# Picking a crystal by density among crystals of space group R3m that contain oxygen

Among 9 crystals of space group R3m that contain oxygen, I looked for one with a density of 6.47 g/cm³, give or take 0.20 g/cm³. Each candidate was calculated separately with MACE-MPA-0 in MACE 0.3.16. Here are the candidates with their known mean atomic mass:

```
candidate   mean atomic mass (u)
AlBiO3                     56.79
AlSbO3                     39.35
SrZrHfSnO6                 57.20
Si3SnO8                    27.58
HfSnPb2O6                  80.76
NaNbO3                     32.78
LuScO3                     53.58
AlAsO3                     29.98
Zn6CdO7                    44.05
```

For crystals of space group R3m that contain oxygen, earlier results suggest that those with a higher mean atomic mass mostly have a higher density too. That helps narrow down which candidate to try. Starting with Si3SnO8, the calculated density is 2.32 g/cm³. That's below the target. Next is SrZrHfSnO6, whose mean atomic mass is higher at 57.20 u, and it gives 6.38 g/cm³. It's within the tolerance, so this is the one. Total: two runs.